At which thickness of a film with (100) faces does the electron affinity of YAl3N4 (C2/m) come to 3.426 eV, within 0.050 eV? Calculations with PBE in VASP 6.6.1 answer this. Runs are available only at the following settings: 4.9, 9.9, 14.8 and 19.8 Å.

The first calculation is done at 9.9 Å and comes out at 2.653 eV. Since the result lies below the target and one run says nothing about the trend, a second run is made at 19.8 Å. It yields 2.493 eV. That moved away from the target. The next run therefore goes to the other side, to 4.9 Å, and gives 3.425 eV. That is within the tolerance of the target, so the search ends after three runs in total.